Screening crystals that contain magnesium for a chosen effective electron mass

Which of these 11 crystals that contain magnesium has an effective electron mass of 0.381 mₑ, within 0.020 mₑ? We calculate the effective electron mass one candidate at a time with PBE in VASP.

For each candidate, the band gap is already known from earlier calculations, as listed here.

```json
[
  {"candidate": "Mg4HgO5", "structure": "R-3m", "band gap (eV)": 1.22},
  {"candidate": "RbKMg2F6", "structure": "Fm-3m", "band gap (eV)": 6.92},
  {"candidate": "KMg2Zn2AsO3", "structure": "Amm2", "band gap (eV)": 0.47},
  {"candidate": "MgZnCl4", "structure": "Cmmm", "band gap (eV)": 3.30},
  {"candidate": "MgCdO2", "structure": "Cm", "band gap (eV)": 1.05},
  {"candidate": "Mg2ZnCdS4", "structure": "Cm", "band gap (eV)": 2.23},
  {"candidate": "RbMg2BO3F2", "structure": "R32", "band gap (eV)": 4.40},
  {"candidate": "Mg5PbTe5Se", "structure": "P3m1", "band gap (eV)": 1.51},
  {"candidate": "Mg2HgTe2Se", "structure": "I-4m2", "band gap (eV)": 0.72},
  {"candidate": "Na4MgTe2Br2", "structure": "I4/mmm", "band gap (eV)": 0.52},
  {"candidate": "MgCd3SeS3", "structure": "R3m", "band gap (eV)": 0.97}
]
```

We can use what is known for crystals that contain magnesium. In earlier results, those with a larger band gap mostly had a larger effective electron mass, so that is how we pick. Starting with KMg2Zn2AsO3, we get 0.074 mₑ. Below the target, so a larger band gap is next: Mg2ZnCdS4 with 2.23 eV. Result: 0.215 mₑ. A linear estimate through the last two points suggests a band gap near 4.30 eV. RbMg2BO3F2, with 4.40 eV, is the nearest candidate left, and it gives 0.570 mₑ. The linear estimate from the last two results is a band gap of about 3.24 eV. Of those left, MgZnCl4 is nearest at 3.30 eV: 0.385 mₑ. So this crystal is the one we were looking for.